### A crystal with a target elastic constant C33 among crystals that contain germanium

I looked for a crystal among 9 crystals that contain germanium with an elastic constant C33 of 172.11 GPa within 5.00 GPa, calculating one candidate at a time with r2SCAN in GPAW.

Previous calculations provide the formation energy for all candidates, as follows:

```
candidate         formation energy (eV/atom)
NbGe2 (P6_222)                       -0.3466
Be2GeSnP4 (I-4)                      -0.3133
Si5Ge (P3m1)                          0.0089
GeS2 (I-42d)                         -0.4255
Ge3C (P-4m2)                          0.5263
GeSnTe2 (P4/mmm)                     -0.0963
MgGeP2 (I-42d)                       -0.4066
Ga2GeSe (I-42d)                      -0.3567
SiGe (wurtzite)                       0.0377
```

The choice of candidates rests on earlier results for crystals that contain germanium: those with a higher formation energy mostly have a higher elastic constant C33. MgGeP2 comes first. The calculation gives 86.83 GPa. Below the target. GeSnTe2 has a higher formation energy, -0.0963 eV/atom, and gives 141.12 GPa. The linear estimate from the last two results is a formation energy of about 0.0808 eV/atom. The closest remaining candidate is SiGe, at 0.0377 eV/atom, giving 204.36 GPa. The last two results give a linear estimate of about -0.0306 eV/atom for the formation energy. Among the remaining candidates, Si5Ge is nearest at 0.0089 eV/atom. It gives 198.25 GPa. The search is finished without a match. Going by the results so far and the rule that guided the search, the formation energy of the wanted crystal should lie between -0.0963 eV/atom and 0.0089 eV/atom, and none of the untried candidates lies in that range. The closest result was that of Si5Ge, at 198.25 GPa. This took four runs in total.